At which pressure does the volume per atom of GeSnTeS (P4/mmm) reach 25.10 Å³, within 0.10 Å³? This section answers the question with SCAN calculations in VASP. The runs can only be made at the following settings: 0, 2, 4 and 6 GPa.

As a starting point, we take 0 GPa. The result is 26.03 Å³.

To correct a value that is too high, we use the fact that pressure lowers the volume per atom. This leads to 2 GPa, and the run gives 25.13 Å³.

This is within the tolerance, so the search ends after two runs.